### Search among films that contain oxygen for a target electron affinity

Among 12 films that contain oxygen, one with an electron affinity of 2.529 eV, within 0.100 eV, was sought. Candidates were calculated one after another with PBEsol in VASP.

The mean nearest-neighbour distance of each candidate was known from earlier calculations and is listed below.

```
candidate       crystal structure                    film  mean nearest-neighbour distance (Å)
Sr4As2O(100)               I4/mmm                   9.6 Å                               2.7160
MgGeO3(11-20)                 R-3                   9.9 Å                               1.8795
Y3P3S2O10(100)                  –  10 Å, S at the surface                               1.7250
LaNbSi2O8(100)              I-4m2                  10.3 Å                               1.7303
SrCeO3(11-20)                P3m1                   3.8 Å                               2.1457
LaCuO2(11-20)                R-3m                   9.5 Å                               1.9211
Ba2SnO4(001)               I4/mmm                  19.9 Å                               2.2497
RbTcO4(001)                I4_1/a                   6.5 Å                               1.9093
Y2Si3N4O3(100)            P-42_1m                   3.8 Å                               1.7787
Al4GeO8(001)                 C2/m                  15.1 Å                               1.7899
HfO2(101)                P4_2/nmc                  11.7 Å                               2.0632
CaLi2SiO4(100)              I-42m                  12.6 Å                               1.7969
```

The search drew on earlier results for films that contain oxygen, in which a larger mean nearest-neighbour distance mostly coincided with a smaller electron affinity.

The first candidate was CaLi2SiO4(100), with a calculated electron affinity of 2.969 eV.

Since the value exceeded the target, RbTcO4(001) was chosen for its larger mean nearest-neighbour distance of 1.9093 Å. Its result was 3.785 eV.

The rule of thumb failed for RbTcO4(001), whose result lay further from the target. The mean nearest-neighbour distance was therefore not the whole story, and the search proceeded. Since the value exceeded the target, Ba2SnO4(001) was chosen for its larger mean nearest-neighbour distance of 2.2497 Å. Its result was 1.293 eV.

A straight line through the last two results put the target at a mean nearest-neighbour distance of about 2.0809 Å. Of the remaining candidates, HfO2(101) came nearest (2.0632 Å) and gave 2.658 eV.

Linear estimate of the mean nearest-neighbour distance at the target: about 2.0808 Å. Nearest remaining candidate: SrCeO3(11-20) (2.1457 Å). Result: 2.499 eV.

It matched 2.529 eV within the tolerance, which identified it as the crystal looked for. The search took five runs.